We look for the strain along [010] under uniaxial stress at which Nb2W2As3P5 (Cm) has a mean nearest-neighbour distance of 2.5049 Å, within 0.0005 Å, and run PET-OMat-S calculations in UPET to find it. A run is possible at -2, -1, 0, +1 and +2 %, and at no setting in between or beyond.

The first run, at +2 %, gives 2.5059 Å. The current value is too high, and stretching a crystal usually moves its atoms apart. The search therefore continues with +1 %, where it finds 2.5036 Å. No setting meets the target. The results at +1 % and +2 %, two neighbouring settings, bracket 2.5049 Å, but neither lies within the tolerance. The closest is +2 %, with 2.5059 Å, and a straight line between the two results reaches the target at about +1.6 %.